Using PET-OMAD-S in UPET, we look for the biaxial strain in the (001) plane at which the volume per atom of Cu3Ag3Sn2 (Pmm2) equals 16.10 Å³ to within 0.01 Å³. Keep in mind that calculations are available only at -0.75, 0, +0.75 and +1.5 %, so the answer has to be one of these settings.

Starting at -0.75 %, we find 15.99 Å³. So far the result is too low. Recall that stretching a crystal usually gives it more volume. Following that, we try +0.75 % next and obtain 16.13 Å³. The target lies between the results at -0.75 % and +0.75 %, so we try 0 %, which lies between them. It gives 16.09 Å³. That is close enough to the target of 16.10 Å³, and the search ends after three runs.